**The ionisation energy of SnBiSbTe4 (single layer) as a function of biaxial strain in its plane**

For SnBiSbTe4 (single layer), we need the biaxial strain in its plane at which its ionisation energy comes to 5.05 eV within 0.02 eV. We find it with HSE06@PBE runs in GPAW. Geometries were relaxed with PBEsol before the runs reported here. Any run has to use one of -1, 0, +1 and +2 %.

Starting at 0 %, the calculation yields 4.93 eV. This lies below the target. A second run at -1 % sets the direction and gives 4.78 eV. From a straight line through the two latest results, the target should lie near +0.8 %. The closest setting, +1 %, gives 5.06 eV. The target of 5.05 eV is thus met within the tolerance after three runs.

Below is every run from this study, in chronological order.

```
strain (%)	ionisation energy (eV)
0	4.93
-1	4.78
1	5.06
```